# The maximum zone-centre phonon frequency without LO shift of crystals of space group P2/m and a search for a chosen value

Which of 9 crystals of space group P2/m has a maximum zone-centre phonon frequency without LO shift of 251.13 cm⁻¹, within 10.00 cm⁻¹? To find out, we calculate the maximum zone-centre phonon frequency without LO shift with LDA in CP2K, one candidate at a time.

Earlier calculations already give the mean nearest-neighbour distance of each candidate, as listed in the following table.

```
candidate	mean nearest-neighbour distance (Å)
Ge2Sn4Te3Se3	2.96
Bi4Te4SeS	3.01
ZrSnS4	2.53
Sc2AlInN4	2.16
MoSnSe4	2.55
Si5Ge	2.34
MoSnTe4	2.74
BiSbTeSe2	2.89
Zr2TiSnS8	2.48
```

A useful guide here comes from earlier results for crystals of space group P2/m. In these, a larger mean nearest-neighbour distance is mostly found together with a lower maximum zone-centre phonon frequency without LO shift, and we chose candidates accordingly.

The calculation for Si5Ge, the first candidate, gives 513.47 cm⁻¹. This is too high, so we next take a crystal with a larger mean nearest-neighbour distance: MoSnTe4, whose mean nearest-neighbour distance is 2.74 Å. It gives 209.23 cm⁻¹. The result is below the target. Following the rule of thumb, we turn to a smaller mean nearest-neighbour distance and try MoSnSe4 (2.55 Å), which gives 252.71 cm⁻¹. So this is the crystal that was sought, and the search ends at this point.